Using WC in SIESTA 5.4.2, I looked for the share of Au replaced by In that brings the mean nearest-neighbour distance of Au (bcc) to 2.99 Å, to within 0.02 Å. I should say that runs are possible at 0, 25, 50, 75 and 100 % and at nothing in between.

The first run, at 0 %, gave 2.82 Å. The first run was at one end of the available settings, and its result came out too low. That leaves only the settings on one side, so the next run used 50 %, which gives 2.98 Å. That meets the target within the tolerance, so there was no need to go further. In all, the search used two runs.